Which of 8 crystals of space group Amm2 has a mean nearest-neighbour distance of 1.957 Å, within 0.020 Å? The mean nearest-neighbour distance is calculated with SevenNet-0 in SevenNet, one candidate at a time.

Each candidate's mean atomic mass is known beforehand and given in the table.

| candidate | mean atomic mass (u) |
|---|---|
| Zr2HfTi3Al2Ni | 68.58 |
| LaCeNi5Cu5 | 74.19 |
| Ca2NbBiO6 | 47.80 |
| RbLaZr2O6 | 50.28 |
| TiWO5 | 44.53 |
| Li2NbBiO6 | 41.18 |
| BaSrHfTiO6 | 54.73 |
| Ba2NbBiO6 | 67.25 |

Among crystals of space group Amm2, a higher mean atomic mass has in earlier results mostly gone with a larger mean nearest-neighbour distance. The search makes use of this. For the first candidate, Zr2HfTi3Al2Ni, the mean nearest-neighbour distance is found to be 2.694 Å. As the value is above the target, Li2NbBiO6 is tried next, having a lower mean atomic mass (41.18 u). It yields 1.944 Å. This crystal fulfils the requirement. No further candidates are examined.